### The band gap as a search criterion across crystals of space group P1

We look among 11 crystals of space group P1 for one with a band gap of 1.62 eV, within 0.08 eV. The band gap is calculated for one candidate at a time, with PBEsol in GPAW 26.7.0. The mean nearest-neighbour distance of the candidates, from earlier calculations, is listed below.

| candidate | mean nearest-neighbour distance (Å) |
|---|---|
| Li2AlGa2Ge | 2.615 |
| TeSe5 | 2.488 |
| ZnHgSnSe3S | 2.429 |
| GeSnSe3S | 2.337 |
| ZnCd3Si2Ge2O12 | 1.897 |
| CsK3Se5S | 2.733 |
| Ge2SnPbSe2S2 | 2.628 |
| Si3Ge5SnPb | 2.460 |
| Ta3VO10 | 1.844 |
| GaCuHg2Se3S | 2.396 |
| Rb4B4Se9S3 | 2.281 |

In earlier results for crystals of space group P1, a smaller band gap mostly comes with a larger mean nearest-neighbour distance. Candidates are chosen with this in mind.

We start with Si3Ge5SnPb. It gives 0.20 eV. Since this is too low, a crystal with a smaller mean nearest-neighbour distance is taken next: ZnCd3Si2Ge2O12, with a mean nearest-neighbour distance of 1.897 Å, which gives 1.99 eV. Too high, so a crystal with a larger mean nearest-neighbour distance is tried: Rb4B4Se9S3, at 2.281 Å, which gives 1.58 eV. This is the crystal sought. In total, three runs were made.